At which biaxial strain in the (0001) plane does the strain normal to the plane of MgZnSiGeO6 (R3) come to 0.9 %, within 0.2 %? Calculations with PET-OMat-S+D3(BJ) in UPET give the answer. Calculations are available only at the following settings: -3, -1.5, +1.5 and +3 %.

Starting at +1.5 %, we obtain -0.9 %.

Given that the value is too low and that a crystal that is stretched in a plane usually gets thinner across it, the appropriate next setting is -1.5 %. It yields 0.9 %.

The result lies within the tolerance, and no further runs are needed.